# Finding the biaxial strain in the (0001) plane that gives LuYO3 (P3m1) the wanted band gap

Here we search for the biaxial strain in the (0001) plane that gives LuYO3 (P3m1) a band gap of 4.14 eV, within 0.01 eV. Each run is a calculation with PBE in GPAW. One practical point before we go on: calculations can be done only at -1, 0, +1 and +2 %.

At 0 %, the first calculation gives 4.10 eV.

This value is below the target. With only one run, we cannot yet tell which direction helps, so we try -1 % next and get 4.14 eV.

This result is within the tolerance, and we are done after two runs.